To find the strain along [0001] under uniaxial stress at which WMoS4 (P-6m2) had a density of 6.247 g/cm³, within 0.004 g/cm³, a series of rev-vdW-DF2 calculations was run in VASP 6.6.1. Runs could be performed only at 0, +0.5, +1 and +1.5 %.

The first run, at 0 %, gave 6.304 g/cm³. Because stretching a crystal usually lowers its density, and the value obtained so far was too high, the appropriate next setting was +0.5 %. It gave 6.275 g/cm³. A linear estimate from the last two runs put the target at about +0.98 %, so the next run was made at the nearest available setting, +1 %. It gave 6.246 g/cm³. This was within the tolerance, and the search ended there.